Runs with PBEsol in VASP determine at which share of V replaced by W the density of VIr (Cmmm) comes to 18.98 g/cm³, within 0.30 g/cm³. Runs are possible only at the following settings: 0, 25, 50, 75 and 100 %.

The first run, at 50 %, gives 18.09 g/cm³. The result lies below the target, and a single run gives no direction. The run at 100 % gives 20.93 g/cm³. The last two runs, joined by a straight line, put the target at about 66 %. The run at 75 %, nearest available, gives 19.49 g/cm³. The search ends without a match. The results for 50 % and 75 %, which are neighbours, bracket 18.98 g/cm³, yet both fall outside the tolerance. The closest is 75 % at 19.49 g/cm³, and linear interpolation puts the target near 66 %.